The share of As replaced by P is varied until the calculated lattice parameter c of GaAlAs2 (Cm) comes within 0.01 Å of 6.94 Å. All runs use r2SCAN in VASP 6.6.1. No settings other than 0, 33.3, 50, 83.3 and 100 % are accessible to calculation.

The initial run is made at 33.3 % and gives 6.86 Å. The result falls short of the target, but one run does not indicate the direction of change. A second run at 83.3 % gives 6.73 Å.

A linear estimate from the last two runs places the target near 3 %. The closest available setting is 0 %, which gives 6.95 Å. This result lies within the tolerance, and the search ended.